Which of 9 crystals that contain bismuth has a maximum atomic spin moment of 1.25 μB, within 0.05 μB? We calculate the maximum atomic spin moment with PBE+D3(BJ) in GPAW 26.7.0, one candidate at a time. Here is the volume per atom for each candidate, taken from earlier calculations.

| candidate | structure | volume per atom (Å³) |
|---|---|---|
| VBiSe2O2 | P-6m2 | 16.5 |
| VBiAs2Cl2 | P-6m2 | 21.1 |
| VBiTe4 | Pmn2_1 | 28.6 |
| VBiSe4 | P-6m2 | 23.1 |
| VBiTe4 | P2/m | 28.3 |
| VBiAs2Cl2 | Pm | 23.7 |
| VBi2SbI2 | P-6m2 | 28.5 |
| VBiSe4 | P2/m | 23.1 |
| VBiSe4 | Cm | 23.1 |

In crystals that contain bismuth, volume per atom and maximum atomic spin moment mostly rise together: a larger volume per atom goes with a larger maximum atomic spin moment. Earlier results show this, and we use it here.

For VBiSe4 (P2/m), the first candidate, the maximum atomic spin moment is 0.65 μB.

Below the target. Next candidate: VBiTe4 (P2/m), with a larger volume per atom of 28.3 Å³. Result: 1.14 μB.

The result is below the target. Next: a crystal with a larger volume per atom, namely VBiTe4 (Pmn2_1) (28.6 Å³). Result: 1.24 μB.

This is the crystal we wanted. It took three runs.